**Search over strain along [100] under uniaxial stress for a target volume per atom of TiV2WO8 (C2/m)**

Goal: a volume per atom of 11.193 Å³ (tolerance 0.006 Å³) for TiV2WO8 (C2/m), by adjusting the strain along [100] under uniaxial stress. Method: PET-OMat-S in UPET 0.3.1. I can only run calculations at the following settings: 0, +1.5, +3 and +4.5 %.

The first run, at 0 %, gave 11.148 Å³.

The value so far is too low. Since stretching a crystal usually gives it more volume, I moved to +1.5 %, which gave 11.191 Å³.

The result lies within the tolerance of the target, so no further runs are needed.